# Finding the biaxial strain in its plane that gives HfBrN (single layer) the wanted electron affinity

We look for the biaxial strain in its plane that gives HfBrN (single layer) an electron affinity of 4.554 eV, within 0.020 eV, using PBEsol calculations in GPAW. The settings that can be run are 0, +1, +2 and +3 %, and nothing in between.

We start at 0 % and obtain 4.063 eV. Since the starting setting was an extreme one and its result came out too low, the search can only move in one direction. Trying +2 % gives 4.392 eV. The last two runs, joined by a straight line, point to about +3.0 %. At +3 %, the nearest setting available, the result is 4.551 eV. That is close enough to 4.554 eV to lie within the tolerance, so the search stops after three runs.